Searching crystals of space group Pmm2 for a target minimum direct gap

Target: a minimum direct gap of 0.78 eV ± 0.06 eV, sought among 14 crystals of space group Pmm2. Each candidate is a separate vdW-DF-cx calculation in SIESTA 5.4.2. The candidates and their mean nearest-neighbour distances, as obtained in earlier calculations, are as follows:

| candidate | mean nearest-neighbour distance (Å) |
|---|---|
| WMo3Se2S6 | 2.43 |
| HfSnPb2O6 | 2.15 |
| ZrHfSe2O2 | 2.23 |
| Ca3ZnO4 | 2.17 |
| Al3B5N8 | 1.53 |
| TiHgCl2O2 | 2.18 |
| TiZnCl2O2 | 2.10 |
| Ca3SbAs | 2.97 |
| CaTiCl2O2 | 2.19 |
| TiSnPb2O6 | 2.07 |
| ZrTiPb2O6 | 2.06 |
| CdHgPBr | 2.56 |
| ZrSnPb2O6 | 2.15 |
| ZrSn2Pb3O9 | 2.15 |

Earlier results for crystals of space group Pmm2 show that those with a larger mean nearest-neighbour distance mostly have a smaller minimum direct gap, and this guided the choice of candidates.

The first candidate is TiSnPb2O6, with a minimum direct gap of 1.85 eV. With the result too high, the next choice is CdHgPBr, which has a larger mean nearest-neighbour distance (2.56 Å). The calculation gives 1.05 eV. Too high. Moving to a larger mean nearest-neighbour distance, the search takes Ca3SbAs, at 2.97 Å, which returns 0.82 eV. The result lies within the tolerance, which makes this the crystal being looked for.